### A target minimum direct gap among crystals that contain tin

Here we have 12 crystals that contain tin, and we want the one whose minimum direct gap is 1.12 eV, give or take 0.10 eV. The minimum direct gap of each candidate gets calculated with HSE06@PBE in GPAW, one after the other. Before any of these calculations, the crystal structures had been relaxed with PBEsol, which is another method.

What we have to start with is the mean atomic mass of each one:

\begin{tabular}{lrr}
\hline
candidate & structure & mean atomic mass (u) \\
\hline
Si7Ge4Sn & Cm & 50.49 \\
Cd2GeSnO6 & R3 & 51.22 \\
SiGe3Sn2N8 & C2/m & 42.53 \\
Na2CdSnTe4 & I-42m & 98.44 \\
HfGe2SnO8 & I-4 & 47.54 \\
ZrSn2N4 & R3m & 54.95 \\
Si3Ge4Sn & P-43m & 61.69 \\
KYSn2O6 & P4/mmm & 46.14 \\
Si4GeSnN8 & Pm & 29.70 \\
Ca2ZrSnO6 & Pmm2 & 38.61 \\
CdSnS2 & P3m1 & 73.81 \\
OsSnSe & Pmn2\_1 & 129.30 \\
\hline
\end{tabular}

We can lean on earlier results here. For crystals that contain tin, a higher mean atomic mass mostly comes with a smaller minimum direct gap.

1. Our first calculation is for HfGe2SnO8, which comes to 4.21 eV.
2. That is too high, so a crystal with a higher mean atomic mass comes next: Na2CdSnTe4, with a mean atomic mass of 98.44 u. It gives 1.05 eV.

Here we have it: this crystal is the one we wanted.